# Selection of a crystal by minimum direct gap among crystals that contain boron

This section searches 10 crystals that contain boron for a minimum direct gap of 0.66 eV, within 0.10 eV. Calculations are done individually with PySCF 2.15.1, using WC. All calculations used geometries relaxed beforehand with r2SCAN.

The mean atomic mass of each candidate is already known and is listed below.

```
candidate	structure	mean atomic mass (u)
BSbO4	I4_1/amd	32.76
B2SbAs	Cm	54.58
BAs	zinc blende	42.87
NbBO4	I4_1/amd	27.95
BP	zinc blende	20.89
Al2BAsP2	P3m1	33.61
B2AsP	Cm	31.88
InBN2	P3m1	38.41
BN	zinc blende	12.41
B2PN	P3m1	16.65
```

The selection uses a trend from earlier results for crystals that contain boron: where the mean atomic mass is higher, the minimum direct gap is mostly smaller.

NbBO4 is calculated first and gives 2.70 eV. Above target. Next is InBN2, with a higher mean atomic mass (38.41 u). Result: 0.92 eV. Fitting a straight line to the last two points, the target corresponds to a mean atomic mass near 39.94 u. BAs, at 42.87 u, is the nearest candidate left and yields 3.31 eV. The result for BAs moved away from the target, contrary to the rule of thumb, so the mean atomic mass is not the only factor. The search continues. Since the value is above the target, B2SbAs is chosen next for its higher mean atomic mass of 54.58 u. It yields 0.59 eV. The crystal therefore matches the target, and no further candidates are needed.